The aim is to identify the share of Ga replaced by B for which GaAlAs2 (P3m1) exhibits a lattice parameter a of 3.70 Å within 0.02 Å. The calculations employ PBEsol as implemented in GPAW 26.7.0. In the present work, only the settings 0, 33.3, 66.7 and 100 % were accessible to calculation.

An initial calculation at 66.7 % yields 3.77 Å. The first value is above the target, and a single point cannot show the trend. A run at 100 % therefore follows, giving 3.66 Å. No available setting meets the target of 3.70 Å within the tolerance. The adjacent settings 66.7 % and 100 % bracket it, and the nearer result is that of 100 %, namely 3.66 Å. A straight line between the two results would reach the target near 88 %.